Films with (110) faces: picking a crystal with the desired electron affinity

The target is an electron affinity of 4.73 eV, with a tolerance of 0.10 eV, among 11 films with (110) faces. Each candidate is calculated separately with LDA in VASP. The band gap of each candidate is already known from earlier calculations:

```json
[
  {"candidate": "Si6PN5O3(110)", "crystal structure": "–", "film": "14 Å, P at the surface", "band gap (eV)": 1.865},
  {"candidate": "SrF2(110)", "crystal structure": "fluorite", "film": "6.0 Å", "band gap (eV)": 5.456},
  {"candidate": "GaN(110)", "crystal structure": "zinc blende", "film": "7.9 Å", "band gap (eV)": 1.600},
  {"candidate": "CsAg2Cl3(110)", "crystal structure": "–", "film": "8 Å, Ag at the surface", "band gap (eV)": 0.456},
  {"candidate": "GaCuSe2(110)", "crystal structure": "I-42d", "film": "5.9 Å", "band gap (eV)": 0.518},
  {"candidate": "ZrHfO4(110)", "crystal structure": "I4_1/a", "film": "3.5 Å", "band gap (eV)": 3.588},
  {"candidate": "Ge(110)", "crystal structure": "diamond", "film": "10.1 Å, H-capped", "band gap (eV)": 0.631},
  {"candidate": "In3Sb2As(110)", "crystal structure": "–", "film": "14 Å, As at the surface", "band gap (eV)": 0.400},
  {"candidate": "BaS(110)", "crystal structure": "rock salt", "film": "17.8 Å", "band gap (eV)": 1.499},
  {"candidate": "ZnGeAs2(110)", "crystal structure": "–", "film": "8 Å, As at the surface", "band gap (eV)": 0.287},
  {"candidate": "Na2S(110)", "crystal structure": "antifluorite", "film": "15.8 Å", "band gap (eV)": 2.230}
]
```

The choice follows a trend seen in earlier results for films with (110) faces: those with a larger band gap mostly have a smaller electron affinity.

1. The search begins with Na2S(110), which gives 2.61 eV.
2. The last result lies below the target. Going to a smaller band gap, the choice is ZnGeAs2(110) with 0.287 eV, giving 4.80 eV.

That is within the tolerance, so this crystal is the one being looked for.